Target lattice parameter a for NbFeSb (half-Heusler): search over share of Fe replaced by Ru

This search targets a lattice parameter a of 5.95 Å, within 0.01 Å, for NbFeSb (half-Heusler), varying the share of Fe replaced by Ru. All runs use PBEsol in VASP 6.6.1. Calculations are available only at the following settings: 0, 25, 50, 75 and 100 %.

A first calculation at 0 % gives 5.89 Å. The first run used the extreme setting at one end of the available range, and its value was already too low. Only settings on one side of it could therefore raise the value, and the next run used 25 %, which gave 5.95 Å. This lies within the tolerance of the target value, and the search ends here.